To find the strain along [001] under uniaxial stress that brings the uniaxial stress of Ta2Nb4AsP5 (Cm) to 2.238 GPa within 0.200 GPa, runs with PET-MAD-S 1.6 in UPET 0.3.1 are made at several settings. Runs could be performed at -1, -0.5, +0.5 and +1 % and at no other settings.

To begin with, a run at +0.5 % gives 1.218 GPa. The value so far was too low. Since more stretching needs more tensile stress, the next run moved to +1 %, which gave 2.301 GPa. Since this is within the tolerance of the target value, the search was complete after two runs. An interpolation between the runs puts exactly 2.238 GPa at about +0.971 %.